### Finding the right pressure for the maximum zone-centre phonon frequency without LO shift of GaN (wurtzite)

Our aim was to tune the pressure until the maximum zone-centre phonon frequency without LO shift of GaN (wurtzite) came within 3.0 cm⁻¹ of 712.7 cm⁻¹. All runs were done in VASP with PBEsol. Only the settings 0, 4, 8 and 12 GPa were possible for the runs.

The run at 4 GPa comes out at 695.3 cm⁻¹. That falls short of the target. To find out which direction helps, we made a second run at 8 GPa and got 712.6 cm⁻¹. This meets the target of 712.7 cm⁻¹ within the tolerance, which ends the search.